The search covers 9 crystals that contain antimony. Target: a bulk modulus of 66.9 GPa, within 1.0 GPa. Each run is one LAK calculation in VASP for one candidate.

Here is the volume per atom for each candidate, taken from earlier calculations.

| candidate | volume per atom (Å³) |
|---|---|
| Al4SbAs3 (Pmm2) | 25.2 |
| Al3Sb2As (P3m1) | 28.3 |
| AlSb (wurtzite) | 30.8 |
| Mg3Sb2 (P-3m1) | 26.9 |
| AlSb (zinc blende) | 30.8 |
| Ca3SbAs (Pmm2) | 37.1 |
| InSb (zinc blende) | 37.5 |
| Al4Sb3As (P-43m) | 28.8 |
| Al4SbAs3 (P-43m) | 25.2 |

We use a trend from earlier results. In crystals that contain antimony, the bulk modulus is mostly lower when the volume per atom is larger.

We calculate Mg3Sb2 first. It gives 43.0 GPa. Since the result is too low, we choose a crystal with a smaller volume per atom. This is Al4SbAs3 (Pmm2), at 25.2 Å³. Its result is 66.5 GPa. This crystal meets the target of 66.9 GPa. The search ends after two runs.